Among 12 films that contain phosphorus, one with an ionisation energy of 5.003 eV is sought. The tolerance is 0.040 eV. Calculations run one by one with CP2K 2026.2 and LDA. Before these calculations, all structures were relaxed with PBE.

Earlier calculations provide the band gap for all candidates. The table gives them.

| candidate | crystal structure | film | band gap (eV) |
|---|---|---|---|
| Al4GaAsP4(010) | Cm | 3.9 Å | 2.08 |
| GaAlP2(11-20) | P3m1 | 5.8 Å | 1.09 |
| InP(110) | – | 8 Å, P at the surface | 1.10 |
| K2Pb2SbP(11-20) | P3m1 | 8.9 Å | 0.38 |
| Ga3As2P(010) | Imm2 | 18.0 Å | 0.79 |
| In5AsP4(100) | I-4m2 | 8.5 Å | 0.97 |
| Al2Ga2AsP3(11-20) | R3m | 7.9 Å | 1.22 |
| Al3InP4(11-20) | P3m1 | 9.9 Å | 1.56 |
| Ga5As4P(11-20) | R3m | 6.0 Å | 0.33 |
| AlTlAsP(010) | Pm | 10.4 Å | 0.81 |
| Al2Ga4Sb4AsP(010) | – | 9 Å, P at the surface | 0.60 |
| Al4As3P(010) | Cm | 10.0 Å | 0.85 |

For films that contain phosphorus, the band gap and the ionisation energy tend to rise together. A larger band gap usually means a higher ionisation energy. The search uses this pattern.

1. The calculation for InP(110) comes first. Its ionisation energy is 5.410 eV.
2. This is above the target. The next candidate should have a smaller band gap. The choice is AlTlAsP(010) (0.81 eV), which gives 5.344 eV.
3. The target is lower. Hence Al2Ga4Sb4AsP(010) is tried, whose band gap is smaller at 0.60 eV. Its value is 4.842 eV.
4. The last two results, joined by a straight line, suggest a band gap of about 0.67 eV. Among those left, Ga3As2P(010) (0.79 eV) is closest, and it gives 5.014 eV.

The crystal matches the target within the tolerance. No further candidates are needed.